Which of 8 crystals of space group P1 has a density of 4.17 g/cm³, within 0.10 g/cm³, is determined by calculating the density for one candidate at a time with PBEsol in the unnamed plane-wave code.

The table below lists the known mean atomic mass of each candidate.

```
candidate       mean atomic mass (u)
Zn3Be2CdTe6                       91
Si6GeSn2C3                        43
LuScSiGeO7                        39
Al3Ga2In3As2P6                    56
MgZnSn6O8                         58
Si3CO8                            19
SiGe3O8                           31
Si3GeO8                           24
```

The choice is guided by earlier results for crystals of space group P1, in which a higher mean atomic mass mostly came with a higher density.

Calculation of the first candidate, MgZnSn6O8, yields 5.63 g/cm³. With the result too high, SiGe3O8 is calculated next, as its mean atomic mass of 31 u is lower. The value obtained is 2.70 g/cm³. The last two results, joined by a straight line, point to a mean atomic mass of about 45 u. The candidate Si6GeSn2C3, with 43 u, lies closest and gives 4.12 g/cm³. The crystal sought is thereby found, and no further candidates are examined.